## Setting the Fermi velocity of Sb (Pm-3m) by pressure

Using GPAW 26.7.0 at the PBE level, we searched for the pressure giving Sb (Pm-3m) a Fermi velocity of 15.828 ×10⁵ m/s, within 0.020 ×10⁵ m/s. The settings open to us are limited to 0, 1, 2 and 3 GPa.

We started at 1 GPa, which gives 15.973 ×10⁵ m/s. Too high, but a single run gives no direction, so we added a run at 3 GPa. It gives 16.198 ×10⁵ m/s. A straight line through the last two runs reaches the target at about -0.3 GPa. The nearest available setting is 0 GPa, which gives 15.839 ×10⁵ m/s. That is within the tolerance of the target, so the search stops here.